Finding the biaxial strain in the (001) plane that sets the maximum atomic spin moment of Mn2Fe3Ni7 (Fmmm)

At which biaxial strain in the (001) plane does the maximum atomic spin moment of Mn2Fe3Ni7 (Fmmm) reach 2.688 μB, within 0.004 μB? Calculations with PBEsol in the unnamed plane-wave code answer this. Only the values -1, -0.5, 0, +0.5 and +1 % can be sampled in the calculations.

We start at 0 %. The result is 2.638 μB. The value is too low. With one run, the direction is not yet known. A second run at +0.5 % gives 2.666 μB. A linear estimate from the last two runs puts the target near +0.89 %. The closest setting is +1 %. It gives 2.690 μB. This value is close enough to the target. The search is complete after three runs.